Among 10 crystals that contain aluminium, an effective electron mass of 0.231 mₑ, within 0.009 mₑ, is sought. Each candidate is calculated in turn with optB88-vdW in SIESTA 5.4.2. Before these calculations, each structure was relaxed with PBEsol. Values of the band gap, taken from earlier calculations, are listed for all candidates.

| candidate | structure | band gap (eV) |
|---|---|---|
| AlGa4As4P | R3m | 0.871 |
| AlGa2In2P5 | Imm2 | 1.346 |
| Mg2AlIn3O8 | R-3m | 2.213 |
| AlIn3Cd2O8 | R-3m | 1.239 |
| Al3Ga3As4P2 | P3m1 | 1.098 |
| AlInS3 | C2/m | 1.057 |
| AlInO3 | C2/m | 2.155 |
| MgAlIn3CdO8 | R3m | 1.695 |
| Al4As3P | R3m | 1.517 |
| La2YAl3O9 | Cmmm | 3.314 |

Among crystals that contain aluminium, those with a larger band gap have mostly had a larger effective electron mass in earlier results, and the search uses this.

For AlGa4As4P, the first candidate, the effective electron mass is 0.060 mₑ. The value falls short of the target, so the next candidate has a larger band gap. MgAlIn3CdO8, at 1.695 eV, gives 0.229 mₑ. This meets the target within the tolerance, so the search ends here with this crystal.